This entry seeks the biaxial strain in the (001) plane at which SiO2 (rutile) has a volume per atom of 8.25 Å³. A deviation of 0.03 Å³ is accepted. The runs use PBE in Quantum ESPRESSO 7.5. The permitted settings are -1.5, 0, +1.5 and +3 %. Runs at other settings are not possible.

A first calculation at -1.5 % yields 7.88 Å³.

It is known that stretching a crystal usually gives it more volume. The value reached so far is too low. The next run therefore uses +1.5 %. Its result is 8.24 Å³.

This lies within the tolerance, and the search ends.